Using UPET 0.3.1 with PET-MAD-S 1.6, the search determines the biaxial strain in the (001) plane at which the volume per atom of Ta2AsP (Imm2) equals 16.23 Å³, within a tolerance of 0.02 Å³. The available settings are -2.25, -1.5, -0.75 and 0 %, and runs at any other setting are not possible.

Starting at -2.25 %, the workflow obtains 16.10 Å³. The value obtained so far is too low. Because stretching a crystal usually gives it more volume, the search moves to -1.5 %, which gives 16.24 Å³. Since the result falls inside the tolerance, the search is complete after two runs.